## Matching a target formation energy within crystals that contain yttrium

The search looks among 12 crystals that contain yttrium for one with a formation energy of −3.43 eV/atom, to within 0.10 eV/atom. Candidates are calculated one after the other with WC in SIESTA.

Earlier calculations provide the mean nearest-neighbour distance for all candidates, shown in the table.

| candidate | structure | mean nearest-neighbour distance (Å) |
|---|---|---|
| YN | WC type | 2.4444 |
| YInN2 | R3m | 2.2018 |
| Ba2YTaO6 | C2/m | 2.1729 |
| Y3Mg2Tl | P-3m1 | 3.1803 |
| YMg2 | P6_3/mmc | 3.2479 |
| BaCaY2Mg8 | P3m1 | 3.1868 |
| Y4Se3 | R-3m | 2.8404 |
| LuYO3 | I4/mcm | 2.1759 |
| LiYF4 | I4_1/a | 1.9705 |
| Y2ZnRh | P4/mmm | 2.9667 |
| YAlO3 | R-3c | 1.9595 |
| YScN2 | P4/mmm | 2.3430 |

For crystals that contain yttrium, earlier results suggest that the formation energy is mostly higher where the mean nearest-neighbour distance is larger. The choice of candidates follows this trend.

Starting with BaCaY2Mg8, the formation energy comes out at −0.08 eV/atom. To bring the value down, a crystal with a smaller mean nearest-neighbour distance is chosen: LiYF4, at 1.9705 Å. It gives −3.91 eV/atom. Joining the last two results with a straight line points to a mean nearest-neighbour distance of roughly 2.1229 Å. Of those left, Ba2YTaO6, at 2.1729 Å, is nearest. It gives −3.40 eV/atom. This crystal is the one that was looked for, so the search ends after three runs.